### SrCaTi2O6 (Cmmm): tuning the minimum direct gap through the biaxial strain in the (001) plane

The target is a minimum direct gap of 2.43 eV for SrCaTi2O6 (Cmmm), with a tolerance of 0.01 eV. The setting to be varied is the biaxial strain in the (001) plane. All runs use RPBE+U in the unnamed code. Only the settings -2, -1, 0, +1 and +2 % can be computed. Values between them are not available.

The first run, at 0 %, gives 2.54 eV. The result lies too high. A single run cannot tell us the direction. A second run at −2 % gives 2.66 eV. On a linear estimate, the target lies at about +1.8 %. The nearest setting we can use is +2 %. There the value is 2.43 eV. That value falls within the tolerance, and the search stops here.

The table gives every run from the steps above. Rows follow the order of calculation.

```
strain (%)  minimum direct gap (eV)
0                              2.54
−2                             2.66
2                              2.43
```